**Screening crystals that contain palladium by mean nearest-neighbour distance**

There are 12 crystals that contain palladium to choose from, and the one wanted has a mean nearest-neighbour distance of 2.31 Å, to within 0.02 Å. Its mean nearest-neighbour distance is found by calculations with r2SCAN in VASP, done for one candidate after another. Before the search starts, the mean atomic mass of each candidate is known. The values are given below.

| candidate | structure | mean atomic mass (u) |
|---|---|---|
| Pd2SiGe | P2_1/m | 78.39 |
| PdPtTe4 | P2_1/c | 135.32 |
| PdSi | Pnma | 67.25 |
| Ni4Pd | C2/m | 68.24 |
| Pd3Pt2RuSi3 | Pm | 99.42 |
| Pd2Ir3RuSi3 | Amm2 | 108.31 |
| CdPd2 | cubic Laves | 108.42 |
| AuPd2Sn | P4/mmm | 132.13 |
| NaLiPd6 | C2/m | 83.56 |
| Pd3PtGe4 | Pm | 100.61 |
| Co2Ni2PdSi10 | Imm2 | 41.50 |
| Y2Pd2Pb | P4/mbm | 119.57 |

For crystals that contain palladium, previous calculations suggest that a higher mean atomic mass usually goes together with a larger mean nearest-neighbour distance. The search made use of this trend.

The search starts with Pd2SiGe, which gives 2.46 Å. Since the result is above the target, a crystal with a lower mean atomic mass is chosen next. This is PdSi, whose mean atomic mass is 67.25 u, and it gives 2.44 Å. This is too high, so the next candidate has a lower mean atomic mass: Co2Ni2PdSi10, with 41.50 u. It gives 2.30 Å. Since this lies within the tolerance, this crystal is the one being searched for.